Finding the biaxial strain in the (110) plane that gives GaP (zinc blende) the wanted minimum direct gap

We need the biaxial strain in the (110) plane that brings the minimum direct gap of GaP (zinc blende) to 2.4 eV, within 0.1 eV. Runs are made with HSE06 in the unnamed plane-wave code. The crystal structures were relaxed beforehand with r2SCAN. The calculations cover -1, 0, +1 and +2 %. No other settings are available.

Run 1 at 0 % gives 2.8 eV. That is too high. One run does not show which way to go, so a second run is made at +1 %. It gives 2.6 eV. The last two points, joined by a straight line, hit the target near +2.0 %. Next run: +2 %. Result: 2.4 eV. This is within the tolerance. The search ends after three runs.